This experiment determines, with PBE0@PBE in GPAW, the strain along [111] under uniaxial stress at which Li2S (antifluorite) has a band gap within 0.009 eV of 4.905 eV. The structures used here come from an earlier relaxation carried out with PBEsol. Only the settings -3, -2, -1 and 0 % are available for the calculations.

At 0 % the first result is 4.998 eV. The first run used an end setting of the range and its result was too high, so only settings on one side remain. The next is −2 %, which gives 4.922 eV. Right direction, insufficient step. Next run at −3 %: 4.879 eV. At this point the search stops without success. The results for the adjacent settings −3 % and −2 % lie on either side of the target of 4.905 eV, but neither is within the tolerance. Setting −2 % is the closer, with 4.922 eV. Drawing a straight line between the two results gives about −2.4 % for the target.

The runs described above are listed below in the order in which they were carried out.

| strain (%) | band gap (eV) |
|---|---|
| 0 | 4.998 |
| −2 | 4.922 |
| −3 | 4.879 |